Target: a lattice parameter b of 11.91 Å for Ba3ZrTi2O9 (Pmm2), within 0.01 Å. Setting varied: pressure. Method: PET-OMAD-S in UPET 0.3.1. Values are available at 0, 1.5, 3 and 6 GPa. Other settings have no entries.

At 0 GPa, the first run gives 12.03 Å. The value so far is too high. Since pressure usually shortens the lattice parameters, the next run uses 3 GPa. It gives 11.97 Å. Drawing a straight line through the last two results puts the target near 6.0 GPa. The closest setting we can use is 6 GPa. The result is 11.91 Å. The result is within the tolerance, so no further run is needed.